So we have 12 crystals of space group Cm that contain phosphorus to pick from. Target bulk modulus: 65.5 GPa, tolerance 1.0 GPa. Calculations are PET-OMAD-S in UPET, one crystal at a time.

Here is what earlier calculations give for the volume per atom of each candidate.

| candidate | volume per atom (Å³) |
|---|---|
| Al2GaInSb2P2 | 25.470 |
| Ta2SbPS2 | 18.641 |
| In4Sb2AsP | 30.427 |
| GaIn2AsP2 | 24.444 |
| Ga3In3Sb2AsP3 | 25.788 |
| Ga4SbAs2P | 23.353 |
| AlGa2In2P5 | 22.142 |
| Al6Sb2As3P | 24.312 |
| Al3In2Sb2P3 | 25.590 |
| Al3Ga3Sb5P | 27.203 |
| Al7InSb2As2P4 | 23.636 |
| InB4P5 | 13.586 |

For crystals of space group Cm that contain phosphorus, a larger volume per atom mostly goes with a lower bulk modulus. That is what earlier results show. So it guides our choice.

Let's begin with Al3Ga3Sb5P. We get 52.9 GPa. Too low. So next we want a smaller volume per atom. That's GaIn2AsP2, at 24.444 Å³. It gives 63.5 GPa. Draw a straight line through the last two results. Target at a volume per atom of about 23.923 Å³. So we take Al7InSb2As2P4, whose volume per atom is 23.636 Å³. That gives 66.0 GPa. So the answer is Al7InSb2As2P4, with 66.0 GPa. We needed three runs to get there.